Out of 17 films that contain chlorine, we look for a crystal whose electron affinity comes to 2.076 eV, allowing 0.200 eV. Its electron affinity is computed candidate by candidate with r2SCAN in GPAW 26.7.0.

The table below lists, for each candidate, the band gap obtained in earlier calculations.

| candidate | crystal structure | film | band gap (eV) |
|---|---|---|---|
| KCl(110) | CsCl type | 13.2 Å | 5.11 |
| RbCl(001) | rock salt | 16.7 Å | 5.48 |
| Ba2TlPCl2(11-20) | P-6m2 | 4.4 Å | 0.69 |
| K5Br2Cl3(100) | C2/m | 19.9 Å | 4.43 |
| BaClF(100) | P4/nmm | 6.5 Å | 5.32 |
| Rb2CuBr2Cl2(001) | Cmce | 7.1 Å | 1.04 |
| CdCl2(001) | Pnnm | 9.7 Å | 3.07 |
| CsAgCl2(001) | Cmcm | 11.1 Å | 3.28 |
| CaBrCl(110) | P2/m | 10.6 Å | 5.15 |
| NaCl(001) | rock salt | 14.0 Å | 5.92 |
| Cs2NaInCl6(110) | Fm-3m | 11.1 Å | 3.56 |
| CsCl(110) | CsCl type | 8.4 Å | 5.07 |
| BaCl2(111) | fluorite | 16.7 Å | 6.05 |
| Rb2KCl3(110) | – | 8 Å, Rb at the surface | 4.97 |
| Mg2PCl(11-20) | P-6m2 | 6.7 Å | 2.11 |
| CsICl2(10-10) | R-3m | 3.6 Å | 3.22 |
| NaAgCl2(001) | – | 11 Å, Na at the surface | 2.35 |

In earlier results for films that contain chlorine, a larger band gap has mostly been accompanied by a smaller electron affinity. We use this trend to decide which of the candidates to examine.

We start with BaClF(100), for which the calculation gives 0.716 eV.

Being below the target, the result points toward a smaller band gap, so we calculate Cs2NaInCl6(110) (3.56 eV) and find 3.595 eV.

A straight line through the last two results puts the target at a band gap of about 4.49 eV. Of the candidates left, K5Br2Cl3(100) comes nearest, at 4.43 eV, and it gives 2.142 eV.

Because this result meets the target of 2.076 eV within the tolerance, this crystal is the one the search was after.